**Finding the pressure that gives HfPbO3 (cubic perovskite) a chosen density**

The task is to find the pressure that brings the density of HfPbO3 (cubic perovskite) to 10.61 g/cm³, within 0.03 g/cm³. Each run is a PBEsol calculation in GPAW. Runs are available only at 0, 3, 6 and 12 GPa.

The search starts at 0 GPa, which gives 10.26 g/cm³.

So far the value is too low. We know that pressure raises the density. The search therefore moves to 6 GPa. The result is 10.59 g/cm³.

The result is close enough to 10.61 g/cm³. The search is complete after two runs.